At what biaxial strain in the (001) plane does the minimum direct gap of GeC (zinc blende) reach 3.06 eV, within 0.03 eV? This is determined by calculations with LDA in SIESTA 5.4.2. Calculations are possible at 0, +1, +2 and +3 % and at no other settings.

The initial run at 0 % gives a value of 3.75 eV. Since the first run was made at an extreme setting and returned a value that was too high, the search can continue in one direction only. The next run used +2 % and gave 3.30 eV.

A straight line through the last two runs reaches the target at about +3.1 %. The nearest setting available is +3 %, which gives 3.08 eV. This value meets the tolerance, and no further runs are needed.